HgSnPb2Te4 (P4/mmm): choosing the biaxial strain in the (110) plane to reach a target volume per atom

For HgSnPb2Te4 (P4/mmm), we search for the biaxial strain in the (110) plane that brings the volume per atom to 32.130 Å³ within 0.100 Å³. Each run is a PBEsol calculation in the unnamed code. We can run the calculation at 0, +1.5, +3 and +4.5 %, and at no other setting.

A first run at 0 % yields 31.299 Å³. The result so far is too low, and stretching a crystal usually gives it more volume. On that basis the search continues with +1.5 %, which returns 32.122 Å³. Since this is within the tolerance, we stop here.